Here we have 10 films that contain strontium. We want one whose surface energy is 1.071 J/m², give or take 0.030 J/m². The runs use PET-OMat-S+D3(BJ) in UPET 0.3.1, one candidate at a time.

Below is the mean nearest-neighbour distance of each candidate, as found in earlier calculations.

| candidate | crystal structure | film | mean nearest-neighbour distance (Å) |
|---|---|---|---|
| K5Sr2As3(100) | I4/mmm | 10.8 Å | 3.244 |
| Sr2HfO4(010) | Pbam | 5.2 Å | 2.154 |
| SrAgAs(11-20) | P6_3/mmc | 8.9 Å | 2.765 |
| Sr3P2(10-10) | P-3m1 | 17.6 Å | 2.985 |
| SrAlGaSe4(101) | P4/nbm | 12.0 Å | 2.478 |
| SrSiN2(010) | P2_1/c | 7.3 Å | 1.896 |
| BaSrO2(11-20) | R-3m | 9.6 Å | 2.516 |
| Sr2TiSnO6(100) | I4/m | 8.4 Å | 2.053 |
| SrSb2O6(11-20) | P-31m | 10.7 Å | 2.032 |
| SrZnO2(001) | Pnma | 11.3 Å | 2.069 |

Earlier results hold a useful hint for films that contain strontium. Those with a larger mean nearest-neighbour distance tend to have a lower surface energy. So the mean nearest-neighbour distance guides the search.

The first candidate is Sr2HfO4(010). Its surface energy comes out as 1.438 J/m².

The result is too high. A crystal with a larger mean nearest-neighbour distance should help. We choose BaSrO2(11-20), at 2.516 Å, and get 1.186 J/m².

Linear estimate puts the mean nearest-neighbour distance at about 2.681 Å, so SrAgAs(11-20) (2.765 Å) is next. It gives 1.081 J/m².

With this crystal the search is complete.